**A target electron affinity among films with (11-20) faces**

Of 9 films with (11-20) faces, one is sought whose electron affinity is 3.309 eV, within 0.090 eV. Runs use PBEsol in SIESTA, one candidate after another. Crystal structures were relaxed with r2SCAN before these calculations.

Values of band gap for the candidates come from earlier calculations and are given below.

| candidate | crystal structure | film | band gap (eV) |
|---|---|---|---|
| BaMgC2O6(11-20) | R-3m | 5.0 Å | 4.139 |
| Al2CO(11-20) | P-6m2 | 3.5 Å | 2.350 |
| AlInSbP(11-20) | R3m | 8.5 Å | 1.114 |
| Ga2PN(11-20) | P3m1 | 7.0 Å | 1.131 |
| BaRu2O6(11-20) | P-31m | 5.3 Å | 0.387 |
| CdHgTeS(11-20) | R3m | 4.4 Å | 1.995 |
| InAlN2(11-20) | R3m | 6.6 Å | 1.040 |
| NaS(11-20) | P6_3/mmc | 4.5 Å | 1.818 |
| MgZnO2(11-20) | R3m | 8.1 Å | 2.043 |

In earlier results for films with (11-20) faces, the electron affinity was mostly smaller where the band gap was larger. This rule, limited to films with (11-20) faces, informs the selection.

CdHgTeS(11-20) is calculated first and gives 3.553 eV.

That is too high, so next comes a crystal with a larger band gap: Al2CO(11-20), at 2.350 eV. It gives 3.193 eV.

Joining the last two points with a straight line gives a band gap near 2.236 eV. MgZnO2(11-20), with 2.043 eV, is nearest among the rest and gives 3.327 eV.

The crystal matches the target of 3.309 eV, so no further crystals need checking.